One at a time, 15 films with (11-20) faces that contain sulfur are calculated with r2SCAN in the unnamed plane-wave code until one has an ionisation energy of 5.1 eV, within 0.1 eV. Earlier calculations give the mean nearest-neighbour distance of each candidate:

| candidate | crystal structure | film | mean nearest-neighbour distance (Å) |
|---|---|---|---|
| Hg3TeS2(11-20) | P3m1 | 6.6 Å | 2.56 |
| In2S3(11-20) | R-3c | 13.1 Å | 2.53 |
| Zn2Cd2HgS5(11-20) | R3m | 4.0 Å | 2.35 |
| KYS2(11-20) | R-3m | 8.1 Å | 2.76 |
| NaBiS2(11-20) | R-3m | 6.1 Å | 2.77 |
| Mg2Zn2SeS3(11-20) | P3m1 | 7.9 Å | 2.34 |
| ZnBe3Te2S2(11-20) | R3m | 7.7 Å | 2.21 |
| HgGeS(11-20) | P3m1 | 7.1 Å | 2.50 |
| Zn7Al7As2P5S7(11-20) | – | 13 Å, As at the surface | 2.30 |
| Mg2SeS(11-20) | – | 8 Å, S at the surface | 2.42 |
| Zn6Cd2S7O(11-20) | – | 8 Å, O at the surface | 2.22 |
| InCdSbS(11-20) | R3m | 11.0 Å | 2.59 |
| ScInS2(11-20) | P6_3/mmc | 5.5 Å | 2.58 |
| Zn3Hg2S5(11-20) | R3m | 5.9 Å | 2.33 |
| MgZn4S5(11-20) | R3m | 3.9 Å | 2.26 |

For films with (11-20) faces that contain sulfur, earlier results link a larger mean nearest-neighbour distance to lower values of ionisation energy in most cases, which guides the choice of candidate.

First comes HgGeS(11-20), which gives 5.5 eV. This is above the target. A candidate with a larger mean nearest-neighbour distance should help, and InCdSbS(11-20) has one, at 2.59 Å. Its result is 5.1 eV. The search therefore ends here with the crystal sought.